### Finding a desired volume per atom among crystals that contain indium

We search 11 crystals that contain indium for a volume per atom of 25.270 Å³. The tolerance is 0.600 Å³. Candidates are calculated one after the other with PBE in the unnamed code.

The mean atomic mass is known for every candidate. It is listed below.

| candidate | structure | mean atomic mass (u) |
|---|---|---|
| Sc6In2CN | Fm-3m | 52.5 |
| InFeCo4NiSb | R3m | 73.4 |
| AlIn3As2P2 | Amm2 | 72.9 |
| AlGaIn2N4 | Pm | 47.8 |
| In2S3 | Cc | 65.2 |
| GaInP2 | R3m | 61.6 |
| AlIn3N4 | Pm | 53.4 |
| InBSb2 | P3m1 | 92.3 |
| LiY6In | P-6m2 | 81.9 |
| Ga3InN4 | P3m1 | 47.5 |
| AlIn5P3N3 | P31m | 61.3 |

The choice follows a trend from earlier results for crystals that contain indium: where the mean atomic mass is higher, the volume per atom is mostly larger. The first candidate is In2S3. Its volume per atom comes out at 28.065 Å³. Too high, so a crystal with a lower mean atomic mass is tried: AlIn5P3N3, at 61.3 u, which gives 19.826 Å³. The last two results suggest, by a linear estimate, a mean atomic mass of about 63.9 u. GaInP2 is closest among those left, at 61.6 u. It yields 23.649 Å³. We report a negative result. Based on the data and the selection rule, the sought crystal should have a mean atomic mass from 61.6 u to 65.2 u. The remaining candidates all lie outside this interval. GaInP2 came closest, with 23.649 Å³.